Looking through crystals that contain ruthenium for a wanted mean nearest-neighbour distance

Search over 12 crystals that contain ruthenium for a mean nearest-neighbour distance of 2.53 Å, to within 0.02 Å. Calculations: PBEsol in VASP, one crystal at a time.

Before starting, the mean atomic mass of each crystal is available, as follows.

| candidate | structure | mean atomic mass (u) |
|---|---|---|
| BaSrZrRuO6 | Pmmm | 51.32 |
| Ba2AlRuO6 | Fm-3m | 49.87 |
| Co2Ru | CdI2 type | 72.98 |
| Al3CuRu2 | Cmmm | 57.77 |
| Nb3Ru4Mo | Pmmm | 97.37 |
| LaEuAl6Ru4 | P6/mmm | 71.42 |
| Co3Ru | R-3m | 69.47 |
| PtRu3 | Cu3Au type | 124.57 |
| PrRu3B2 | P6/mmm | 77.62 |
| CoNiPtRu | Pmm2 | 103.44 |
| Ru2SiSn | P2_1 | 87.23 |
| RuTe2 | Pnnm | 118.76 |

Guide for the search: among crystals that contain ruthenium, the mean atomic mass and the mean nearest-neighbour distance have mostly risen together in earlier results, a higher mean atomic mass going with a larger mean nearest-neighbour distance.

1. For RuTe2, taken first, the calculated mean nearest-neighbour distance is 2.61 Å.
2. Result above target. Next candidate CoNiPtRu, whose mean atomic mass of 103.44 u is lower. It gives 2.53 Å.

This crystal meets the target of 2.53 Å. Search ended after two runs.